The task is to find which of 12 crystals of space group P-6 has a density of 7.9 g/cm³, within 0.3 g/cm³. The density is calculated for one candidate at a time, with PET-OMAD-S in UPET. The candidates and their known mean atomic mass are listed below.

| candidate | mean atomic mass (u) |
|---|---|
| NbVN2 | 42.97 |
| Ag3Pb3AsP2 | 120.23 |
| Pd4SiGe | 87.73 |
| Hf3Sn3N8 | 71.69 |
| Y3AgTeSeS3 | 75.26 |
| NbV2N3 | 39.47 |
| B3Bi3N8 | 55.10 |
| TiTaN2 | 64.21 |
| Sc3V3N8 | 28.55 |
| Pd6SiGe2 | 90.21 |
| Ir6Si2Ge | 142.46 |
| Ta3Nb2VN6 | 71.97 |

For crystals of space group P-6, earlier results link mean atomic mass and density. A higher value of one mostly comes with a higher value of the other. The choice of candidates follows this. Ir6Si2Ge is calculated first. It gives 16.8 g/cm³. This is above the target. The next crystal is TiTaN2, whose mean atomic mass of 64.21 u is lower. It gives 9.9 g/cm³. A linear estimate gives about 41.53 u for the mean atomic mass. Among the remaining crystals, NbVN2 at 42.97 u is nearest. It gives 7.5 g/cm³. The result is too low. So the search turns to a higher mean atomic mass. The choice is B3Bi3N8, at 55.10 u. Its result is 8.0 g/cm³. The tolerance is met. The search ends after four runs.